## Finding the pressure that gives BN (zinc blende) a target volume per atom

At what pressure does BN (zinc blende) reach a volume per atom of 5.80 Å³, to within 0.01 Å³? To find out, we run PBEsol calculations in ABINIT 10.8.3 at several settings. The set of settings that can be run is fixed to 0, 4, 8, 12 and 16 GPa.

The first run, at 16 GPa, gives 5.65 Å³. The result so far is too low. Since pressure lowers the volume per atom, the next run moves to 12 GPa, which gives 5.70 Å³. Going by a straight line through the two latest results, the target should be at roughly 4.0 GPa. So we take 4 GPa, the nearest available, and obtain 5.81 Å³. The result falls within the tolerance, which completes the search.

Here is the full list of runs described above, from first to last.

| pressure (GPa) | volume per atom (Å³) |
|---|---|
| 16 | 5.65 |
| 12 | 5.70 |
| 4 | 5.81 |